Question: at which share of Te replaced by S does the lattice parameter b of Bi2Te3 (single layer) reach 7.540 Å, within 0.050 Å? Calculations with PBE in VASP answer it. Runs are possible only at 0, 33.3, 50, 83.3 and 100 %.

At 50 %, the first result is 7.264 Å. That is too low. One run does not show which way to go, so a second run follows at 100 %. It gives 7.019 Å.

The result moves further from the target, so we switch to the other side and run at 0 %. It yields 7.669 Å. A straight line through the last two results puts the target at roughly 20 %. At 33.3 %, the nearest setting available, the value is 7.436 Å. The search ends without a match. The target of 7.540 Å lies between the results for 0 % and 33.3 %, two neighbouring settings, yet both miss by more than the tolerance. 33.3 % comes closest and gives 7.436 Å. Linear interpolation puts the target at about 18 %.